The question is at which strain along [010] under uniaxial stress the volume per atom of AlGaAsP (Pmm2) reaches 21.33 Å³. A tolerance of 0.01 Å³ is allowed. Calculations with PBEsol in VASP answer it. We can run the calculation at -2.4, -1.6, -0.8 and 0 %, and at no other setting.

At −2.4 %, the first run yields 21.24 Å³.
The value so far is too low. We know that stretching a crystal usually gives it more volume. The next setting is therefore −1.6 %. It gives 21.33 Å³.
The target of 21.33 Å³ is met within the tolerance. The search stops here.